The aim is to find the shear strain between [100] and [001] that brings the mean nearest-neighbour distance of Ba2TaAlO6 (P4/mmm) to 2.1272 Å, within 0.0009 Å. We answer this with r2SCAN in VASP 6.6.1. The available settings are limited to 0, +1.8, +3.6 and +5.4 %.

We start at 0 % and obtain 2.1341 Å. The result at the extreme setting exceeds the target, which leaves settings on a single side. Of these, +1.8 % is the next to run, and it returns 2.1298 Å. The last two runs define a straight line that meets the target at about +2.9 %. We therefore calculate at +3.6 %, the nearest option, which gives 2.1255 Å. No setting meets the tolerance. The target of 2.1272 Å lies between the results for +1.8 % and +3.6 %, which are neighbouring settings, but neither result falls within the tolerance. The closer of the two is +3.6 %, with 2.1255 Å. A linear interpolation between the two results reaches the target at about +2.9 %.